**Search among crystals that contain magnesium for a target band gap**

Which of 10 crystals that contain magnesium has a band gap of 4.53 eV, within 0.10 eV? I calculated the band gap with PBE+D3 in Quantum ESPRESSO 7.5, one candidate at a time. The crystal structures come from an earlier relaxation with PBE. For all candidates, the mean atomic mass was known beforehand. It is listed here.

| candidate | structure | mean atomic mass (u) |
|---|---|---|
| Mg4SiGe | R-3m | 32.99 |
| Mg2Zn2CdCuO6 | Cm | 37.61 |
| Mg2Ge | antifluorite | 40.41 |
| Mg3ZnO4 | P4/mmm | 25.29 |
| MgCuPCl | Pmm2 | 38.57 |
| MgO | rock salt | 20.15 |
| MgZnO2 | R3m | 30.42 |
| Mg2SeS | P3m1 | 39.91 |
| MgCd | P3m1 | 68.36 |
| MgIn2SbP | P6_3mc | 81.34 |

For crystals that contain magnesium, earlier results indicate that a higher mean atomic mass mostly goes with a smaller value of band gap, and I chose the candidates with this in mind.

I started with MgIn2SbP, which gives 0.00 eV.

That is too low, so I turned next to a crystal with a lower mean atomic mass: MgZnO2, whose mean atomic mass is 30.42 u. It gives 1.69 eV.

The result lies below the target, so the next candidate was MgO, with a lower mean atomic mass of 20.15 u. Its result is 4.53 eV.

I therefore take this crystal as the answer to the search, after three runs in total.